### The thickness of a film with (110) faces needed for a set maximum atomic spin moment of BeCo (CsCl type)

Goal: the thickness of a film with (110) faces at which BeCo (CsCl type) has a maximum atomic spin moment of 0.970 μB, within 0.002 μB. Calculations with PBEsol in Quantum ESPRESSO 7.5. Settings other than 3.6, 7.3, 10.9 and 14.5 Å cannot be run.

Beginning at 3.6 Å: 1.133 μB. Value too high at the extreme setting of the first run. That leaves settings on one side only. Next: 10.9 Å, giving 0.970 μB. The target of 0.970 μB is met within tolerance, so the search stops here.